The aim was to identify, among 14 crystals that contain zinc, a crystal whose band gap equals 1.94 eV to within 0.10 eV. Calculations at the r2SCAN level were run with GPAW for one candidate at a time. The table below gives the previously known mean atomic mass of each candidate.

```
candidate             structure  mean atomic mass (u)
MgZnPI                     P3m1                    62
Zn2Al3InO8                   Cm                    32
Sc2ZnIr                 Heusler                    87
Zn2SiGeSb4                   Pc                    90
ZnCuTe2                    P3m1                    96
Zn2HgS3                    P3m1                    71
Ca3ZnO4                   P-6m2                    31
ZrZn4SiGeSnN8                P1                    43
LuZnCuAs2                  P3m1                    91
Zn3CdTe2SeS                P3m1                    84
Zn2PI                      P3m1                    72
HfZnO3                      R3c                    58
CdZnS2                     Ima2                    60
CsZnH3         cubic perovskite                    40
```

Earlier results for crystals that contain zinc show that those with a higher mean atomic mass mostly have a smaller band gap. This is used to guide the choice of candidates.

Zn2SiGeSb4 was calculated first, yielding a band gap of 0.32 eV. A result below the target was obtained, so MgZnPI was selected, having a lower mean atomic mass of 62 u. The calculation gave 1.29 eV. Drawing a straight line through the previous two results pointed to a mean atomic mass of about 43 u. Among those left, ZrZn4SiGeSnN8 (43 u) was closest. Its result was 2.19 eV. Since the last result was too high, a candidate with a higher mean atomic mass was taken. For HfZnO3 (58 u), 4.27 eV was obtained. For HfZnO3, the deviation from the target increased, in contradiction to the rule of thumb. Factors other than the mean atomic mass must contribute, and further candidates were considered. A result above the target was obtained, so CdZnS2 was selected, having a higher mean atomic mass of 60 u. The calculation gave 1.88 eV. This crystal is therefore the one that was sought, and the search is ended.